Here the biaxial strain in the (001) plane is varied until the minimum direct gap of VGaS4 (Cmcm) comes to 0.592 eV, allowing 0.020 eV either way. Each run is a PBE calculation in GPAW. The atomic positions and cell shapes were taken from a prior PBEsol relaxation. Of all the settings one might want, only -1.6, -0.8, 0, +0.8 and +1.6 % can actually be computed.

I started at +1.6 %, which gives 0.669 eV. The first run used a setting at one end of the range, and its value came out too high. That leaves only the settings on one side, so the next run uses 0 %. It gives 0.587 eV. That is within tolerance of the target, so the search stops here.